## Finding the strain along [010] under uniaxial stress that gives AlIn3N4 (C2/m) a chosen density

At which strain along [010] under uniaxial stress does the density of AlIn3N4 (C2/m) come to 7.722 g/cm³, within 0.008 g/cm³? We answer this with PET-MAD-S 1.6+D3(BJ) calculations in UPET 0.3.1. The search is limited to the settings -1, 0, +1 and +2 %.

A run at 0 % comes first. It returns 7.782 g/cm³. The value so far is too high. We know that stretching a crystal usually lowers its density. The next setting is therefore +2 %. It gives 7.698 g/cm³. A linear estimate puts the target at about +1.4 %. The closest setting we can use is +1 %. This yields 7.740 g/cm³. Setting +1 % and setting +2 % sit next to each other. Their results enclose 7.722 g/cm³. Neither is within the tolerance. We report +1 %, which gives 7.740 g/cm³. The target would be reached at about +1.4 % by linear interpolation.